For KNbS3 (R3m), the share of K replaced by Na is to be found at which the density equals 2.989 g/cm³ within 0.007 g/cm³. To this end, a series of calculations is performed in Quantum ESPRESSO with PBE. Runs were possible at 0, 33.3, 66.7 and 100 % only, and the discussion below is confined to these settings.

As a starting point, the calculation at 0 % gives 3.129 g/cm³. The value obtained at the extreme setting used first is too high. This leaves only the settings on one side to be examined, beginning with 33.3 %, for which the calculation gives 3.084 g/cm³. Since the direction was correct but the step too small, the search proceeds further, to 66.7 %, where the value is 3.037 g/cm³. The previous step brought the value closer to the target without reaching it. Continuing in the same direction, a run at 100 % yields 2.986 g/cm³. This is sufficiently close to the target value of 2.989 g/cm³, and the search ends here. Interpolation between the calculated points indicates that exactly 2.989 g/cm³ would correspond to a setting of about 98.0 %.

The entries below correspond to the runs just described and are given in the order of execution.

| share replaced (%) | density (g/cm³) |
|---|---|
| 0 | 3.129 |
| 33.3 | 3.084 |
| 66.7 | 3.037 |
| 100 | 2.986 |